**A search over crystals of space group P2_1/c that contain oxygen for a set maximum zone-centre phonon frequency without LO shift**

Which crystal has a maximum zone-centre phonon frequency without LO shift of 751.4 cm⁻¹, within 6.0 cm⁻¹? There are 9 crystals of space group P2_1/c that contain oxygen to choose from. We calculate the maximum zone-centre phonon frequency without LO shift for one at a time, with PBE in VASP.

The mean atomic mass is known in advance for each crystal. Here are the values.

```
candidate  mean atomic mass (u)
HfGeO4                       53
ZrO2                         41
TiGeO4                       31
HfO2                         70
AgO                          62
GeS2O6                       26
TiO2                         27
ZrGeO4                       38
TaPO                         76
```

To choose, we look at earlier results for crystals of space group P2_1/c that contain oxygen. There, a lower maximum zone-centre phonon frequency without LO shift mostly goes with a higher mean atomic mass.

The search begins with TiGeO4, which gives 768.2 cm⁻¹. The value is above the target. The next candidate should have a higher mean atomic mass. We take ZrGeO4, whose mean atomic mass is 38 u. The result is 750.7 cm⁻¹. This matches the target of 751.4 cm⁻¹, so this crystal is the answer.